## A search over the biaxial strain in the (001) plane for a target minimum direct gap of SiGe3O8 (Cmmm)

This search targets a minimum direct gap of 3.82 eV (within 0.01 eV) for SiGe3O8 (Cmmm) by varying the biaxial strain in the (001) plane. All runs use TASK in GPAW 26.7.0. The structures used here had been relaxed beforehand with r2SCAN, a different method. I could only run calculations at 0, +0.5, +1 and +1.5 %, so the answer is restricted to these settings.

At 0 %, the first calculation yields 3.94 eV.

My first result, obtained at one limit of the settings, exceeded the target. With only one direction left to explore, I ran +0.5 % next and obtained 3.88 eV.

A straight line through the last two runs reaches the target at about +1.00 %. The nearest available setting is +1 %, which gives 3.82 eV.

The result agrees with 3.82 eV within the tolerance, which concluded the search. In total I made three runs.